This section determines the biaxial strain in the (0001) plane at which PtSe2 (CdI2 type) attains a volume per atom of 19.63 Å³, with a tolerance of 0.02 Å³. All runs use PBE+D3(BJ) in GPAW 26.7.0. Calculations can be run only at the settings -3, -2, -1 and 0 %.

A first calculation at 0 % gives 19.74 Å³. At this stage the value is too high. Because stretching a crystal usually gives it more volume, the search moves to −2 %. The result is 19.52 Å³. By a linear estimate, the target lies at about −1.0 %. The closest setting we can use is −1 %, which gives 19.63 Å³. With this result the target is met within the tolerance. In total the search took three runs.

For reference, the next table records every run in this section. The rows follow the order in which the runs were made.

| strain (%) | volume per atom (Å³) |
|---|---|
| 0 | 19.74 |
| −2 | 19.52 |
| −1 | 19.63 |